## Finding a crystal with a chosen density of states near the Fermi level among crystals of space group R-3c

We search 8 crystals of space group R-3c for a density of states near the Fermi level of 1.1 states/eV per atom, within 0.1 states/eV per atom, calculating one candidate at a time with PBE in GPAW. We know the volume per atom of every candidate from earlier calculations. The table shows them.

\begin{tabular}{lr}
\hline
candidate & volume per atom (Å³) \\
\hline
Ag2I3 & 33.1 \\
TlFeO3 & 11.4 \\
KLiBr3 & 29.0 \\
ZnWO3 & 10.9 \\
FeCO3 & 9.9 \\
YTiO3 & 11.8 \\
Fe2O3 & 8.9 \\
KNaBr3 & 33.3 \\
\hline
\end{tabular}

Here the volume per atom helps us. For crystals of space group R-3c, earlier results show that a larger volume per atom mostly means a higher density of states near the Fermi level, so we pick candidates accordingly.

We try ZnWO3 first and find 0.5 states/eV per atom. The result is below the target, so we go for a larger volume per atom. With KLiBr3, at 29.0 Å³, we get 1.1 states/eV per atom. This crystal fits 1.1 states/eV per atom, and the search ends here after two runs.